# Selecting one of the crystals that contain aluminium by its formation energy

The search covers 14 crystals that contain aluminium. The goal is a formation energy within 0.100 eV/atom of -0.987 eV/atom, computed with LDA in VASP for one candidate after another. Each candidate's mean nearest-neighbour distance is already available from earlier calculations, as shown here.

```
candidate,structure,mean nearest-neighbour distance (Å)
AlPb2BiO6,P4/mmm,2.082
AlAg2Sn,P-6m2,2.682
ZnAlGaSe4,I-4,2.400
AlNi2Ru,Heusler,2.478
Sc3AlGaIn3N8,Cm,2.173
ScAlCu2O4,P-3m1,1.858
LaScAlInO6,R3,1.987
Lu2MnAlO6,P4/mmm,1.957
AlGaIn4As6,Cm,2.531
Sc3Al2N5,I4/mmm,2.098
NbAl6W,P4/mmm,2.679
ScAlN2,Imma,2.094
Al3NiRhRu,P4mm,2.513
SrHfAl2O6,R32,1.937
```

In earlier results on crystals that contain aluminium, the formation energy was mostly higher for those with a larger mean nearest-neighbour distance. This trend guides the choice.

The first candidate is LaScAlInO6, with a formation energy of -3.270 eV/atom.

The last result is below the target, so AlGaIn4As6 follows, whose mean nearest-neighbour distance of 2.531 Å is larger. It yields -0.250 eV/atom.

A straight line through the last two results puts the target at a mean nearest-neighbour distance of about 2.398 Å. Of the remaining candidates, ZnAlGaSe4 comes nearest (2.400 Å) and gives -0.705 eV/atom.

The result lies above the target. A crystal with a smaller mean nearest-neighbour distance comes next, Sc3Al2N5 (2.098 Å), and gives -1.897 eV/atom.

The result lies below the target. A crystal with a larger mean nearest-neighbour distance comes next, Sc3AlGaIn3N8 (2.173 Å), and gives -1.053 eV/atom.

This crystal is the match, and the search concludes.